Which of the crystals of four elements comes closest to the wanted volume per atom

Candidates from a set of 10 crystals of four elements are calculated in turn, with PBEsol in VASP 6.6.1, until one has a volume per atom within 1.0 Å³ of 15.9 Å³. The table gives the known mean atomic mass for every candidate.

```
candidate	structure	mean atomic mass (u)
BaZnSbF	P4/nmm	86
Cs2InSbBr6	Fm-3m	98
BaHfCl2O2	P4mm	70
AlGa3In2As6	Cm	76
Fe2Ni3Pd2Pt	Pmm2	87
K2AgAuO4	P-1	56
NaAgH2O2	Pma2	27
ZrTi2PbO6	I-42m	49
CdHg3Te3Se	R3m	147
BaSrSbCl	P4/mmm	96
```

In earlier results for crystals of four elements, the mean atomic mass and the volume per atom mostly rise together: a higher mean atomic mass comes with a larger volume per atom. The search uses this.

1. Starting with BaSrSbCl, the result is 35.7 Å³.
2. A value above the target calls for a lower mean atomic mass. The choice is NaAgH2O2, whose mean atomic mass is 27 u, and its result is 10.2 Å³.
3. Joining the last two results by a straight line gives a mean atomic mass of about 42 u for the target. ZrTi2PbO6, whose mean atomic mass is 49 u, is the nearest remaining choice and gives 11.4 Å³.
4. The result falls short of the target. The next candidate should have a higher mean atomic mass, and K2AgAuO4, at 56 u, is chosen. It yields 15.5 Å³.

The search is complete. This crystal is the one that was looked for.